Calculations with Stillinger-Weber, performed in LAMMPS 22 Jul 2025, are used to determine the strain along [001] under uniaxial stress at which Cd5TeSe2S2 (I-4m2) attains a density of 5.57 g/cm³, to within 0.01 g/cm³. The set of settings at which calculations were possible is limited to -4.5, -3, -1.5 and 0 %.

A first run is made at 0 %, giving 5.48 g/cm³. The value obtained so far is too low. Since stretching a crystal usually lowers its density, the next run uses -1.5 %, which gives 5.51 g/cm³.

A linear estimate from the last two runs places the target near -4.5 %. The closest setting that can be used is -4.5 %, and there the value is 5.57 g/cm³. With this result inside the tolerance, the search is complete after three runs.